This search covers 11 crystals that contain titanium. The target is a density of states near the Fermi level of 0.699 states/eV per atom, within 0.040 states/eV per atom. PBEsol calculations in VASP 6.6.1 are run for one candidate at a time. The candidates and their volumes per atom, known from earlier calculations, are shown in the table below.

| candidate | volume per atom (Å³) |
|---|---|
| TiNb (Pmm2) | 17.1 |
| TiTe (NiAs type) | 20.4 |
| TiMo3 (Cmmm) | 15.4 |
| TiTaNb2 (P4mm) | 17.2 |
| TiNbRu2 (Heusler) | 14.8 |
| TiMo2N (P6_3/mmc) | 13.4 |
| YTiO3 (P6_3/mmc) | 12.5 |
| Ti6InSn (Pm-3) | 17.4 |
| Ti2GaSeS2 (C2) | 16.2 |
| ZrHfTi2N4 (Pmm2) | 10.5 |
| ScTiGa2 (Pmm2) | 17.7 |

The choice of candidates follows a trend seen in earlier results for crystals that contain titanium. In these, a larger volume per atom usually comes with a higher density of states near the Fermi level.

The search begins with TiNbRu2, which gives a density of states near the Fermi level of 1.015 states/eV per atom. The value is above the target. The next candidate needs a smaller volume per atom. YTiO3 has 12.5 Å³ and gives 0.487 states/eV per atom. From a linear estimate through the last two points, the target lies at a volume per atom of about 13.4 Å³. TiMo2N, at 13.4 Å³, comes closest and returns 0.681 states/eV per atom. This crystal meets the requirement. The search ends after three runs.